Among 12 crystals that contain magnesium, we look for one whose refractive index is 2.12, give or take 0.01, using HLE16 in VASP 6.6.1 to calculate one candidate after another. The atomic positions and cell shapes were taken from r2SCAN relaxations done beforehand. Earlier calculations give the band gap of each candidate, as listed below.

| candidate | structure | band gap (eV) |
|---|---|---|
| Mg3N2 | R-3c | 1.779 |
| Mg3ZnTe4 | P-43m | 2.833 |
| Mg2GaAuS4 | I-42m | 2.654 |
| Mg3SeS2 | Cmcm | 3.770 |
| Mg3ZnSe4 | P-43m | 3.472 |
| Mg6SeS5 | P-62m | 3.970 |
| MgSe | NiAs type | 2.948 |
| MgS | NiAs type | 4.263 |
| Mg6Se5S | P-62m | 3.095 |
| Ca2MgN2 | Cc | 1.890 |
| MgTe | wurtzite | 3.410 |
| CaMg5N4 | C2 | 1.726 |

Within crystals that contain magnesium, earlier results link a larger band gap to a lower refractive index in most cases. That link steers the choice.

1. For Mg6Se5S, the first candidate, the result is 2.30.
2. The value is above the target, so the next choice is Mg6SeS5, with a larger band gap of 3.970 eV, and it gives 2.16.
3. A straight-line estimate from the last two runs calls for a band gap of around 4.220 eV. Next comes MgS, the nearest remaining candidate at 4.263 eV, which gives 2.13.

That is close enough to the target to end the search, after three runs, with this crystal.